# Screening crystals of space group C2/m by effective hole mass

The question is which of 11 crystals of space group C2/m has an effective hole mass of 0.308 mₑ, to within 0.050 mₑ. We answer it with PBE calculations in FLEUR MaX-R8.1, one candidate at a time. We use crystal structures that were previously relaxed with PBEsol.

Earlier calculations report the minimum direct gap of all candidates, and the table below summarises these values.

| candidate | minimum direct gap (eV) |
|---|---|
| LiBiO3 | 1.28 |
| Sc5GaN6 | 1.15 |
| YSc2Al3N6 | 0.71 |
| Mg5Zn2O7 | 3.45 |
| Ga2In3N5 | 1.01 |
| Sc5In2N7 | 1.31 |
| Sc3Al2InN6 | 0.85 |
| Y5InN6 | 1.13 |
| Lu3InN4 | 1.39 |
| LiAu7O4 | 0.47 |
| Si3CO8 | 3.10 |

The choice follows a trend from earlier results for crystals of space group C2/m: those with a larger minimum direct gap mostly show a larger effective hole mass.

Starting with Y5InN6, we find an effective hole mass of 0.511 mₑ. This is too high, so we turn to a crystal with a smaller minimum direct gap: Sc3Al2InN6, with 0.85 eV, gives 0.305 mₑ. With this result, the search finds the crystal that matches the target of 0.308 mₑ.